At which shear strain ε_xz does the shortest interatomic distance of ZnSiP2 (chalcopyrite) come to 2.255 Å, within 0.001 Å? This question is answered here with PBEsol calculations in the unnamed code. Only the settings 0, +0.4, +0.8, +1.2, +1.6 and +2 % were available for the runs.

The first run, at +0.8 %, gives 2.250 Å. As the value so far is too low and one run gives no direction, a second calculation at +0.4 % was carried out, with the result 2.252 Å. Drawing a straight line through the last two results, the target would be reached at about −0.20 %. The closest setting available is 0 %, and it gives 2.255 Å. This value is sufficiently close to the target, and so no further runs were needed.

For reference, every run from this search is collected in the following table, in the order they were made.

\begin{tabular}{lr}
\hline
strain (\%) & shortest distance (Å) \\
\hline
0.8 & 2.250 \\
0.4 & 2.252 \\
0 & 2.255 \\
\hline
\end{tabular}